Which biaxial strain in the (110) plane gives AlP (zinc blende) a strain normal to the plane of 0.54 %, within 0.07 %? This is determined with WC in ABINIT. Runs are possible only at the following settings: -1, -0.5, +0.5 and +1 %.

The first run, at -1 %, gives 0.68 %. So far the result is too high, and because a crystal that is stretched in a plane usually gets thinner across it, the search moves to -0.5 %: 0.33 %. The search ends without a match. The results for -1 % and -0.5 %, which are neighbours, bracket 0.54 %, yet both fall outside the tolerance. The closest is -1 % at 0.68 %, and linear interpolation puts the target near -0.80 %.